Among 14 crystals of space group P4/mbm, we looked for one with an elastic constant C11 of 378.7 GPa, allowing 10.0 GPa, and evaluated the candidates one by one with PBEsol in VASP. From earlier calculations, the candidates have the following values of formation energy.

```
candidate	formation energy (eV/atom)
SrZrO3	-3.3977
SrTiO3	-3.2846
Zr2TiSi2	-0.9182
Ti2RuSi2	-0.8420
TiTa2Si2	-0.7377
ScB2C2	-0.4236
LaB2C2	-0.4783
Ga2Mo3	0.0354
LiTaO3	-2.7006
Cr3B2	-0.4805
Ti2PtSi2	-0.9684
Cs2IF	-2.1205
NaSbO3	-1.6287
YB2C2	-0.5022
```

In earlier results for crystals of space group P4/mbm, the elastic constant C11 was mostly higher where the formation energy was higher. The search uses this as a guide. Starting with NaSbO3, we obtain 237.2 GPa. This is too low, so we turned to a crystal with a higher formation energy: YB2C2, whose formation energy is -0.5022 eV/atom, gives 537.6 GPa. A straight line through the last two results puts the target at a formation energy of about -1.0981 eV/atom. Of the remaining candidates, Ti2PtSi2 (-0.9684 eV/atom) comes nearest, and it gives 343.8 GPa. Joining the last two results by a straight line suggests a formation energy of roughly -0.8844 eV/atom. The closest remaining candidate is Zr2TiSi2, at -0.9182 eV/atom, which yields 272.1 GPa. With Zr2TiSi2 the value moved the wrong way, so the formation energy is not the only factor at work, and we carried on with the remaining candidates. Since the result is too low, we chose TiTa2Si2, whose formation energy is higher at -0.7377 eV/atom, and obtained 381.1 GPa. With this the target of 378.7 GPa is met within the tolerance, and this crystal is the answer.